Which of 8 crystals that contain phosphorus has a density of 3.746 g/cm³, within 0.070 g/cm³? We calculate the density for one candidate at a time, with PBE+D3 in SIESTA. For each candidate we already know the mean atomic mass:

```
candidate           mean atomic mass (u)
MgZnPI (P3m1)                      61.89
GaIn3Sb2AsP (Pmm2)                 95.45
K4ZnAsP (R3m)                      46.81
In7As2P5 (Imm2)                    79.18
Ga2AsP (P3m1)                      61.34
Al2AsP (R3m)                       39.96
CaGa2P2 (P6_3/mmc)                 48.29
GaInP2 (Cm)                        61.62
```

The mean atomic mass helps us here. In earlier results for crystals that contain phosphorus, crystals with a higher mean atomic mass mostly also had a higher density.

We begin with In7As2P5 and obtain 4.837 g/cm³. Too high. We need a lower mean atomic mass, so we take Ga2AsP (61.34 u). It gives 4.567 g/cm³. This lies above the target. So we move to a lower mean atomic mass. K4ZnAsP has 46.81 u and gives 2.216 g/cm³. Too low. We need a higher mean atomic mass, so we take CaGa2P2 (48.29 u). It gives 3.781 g/cm³. This crystal meets the target of 3.746 g/cm³. The search ends after four runs.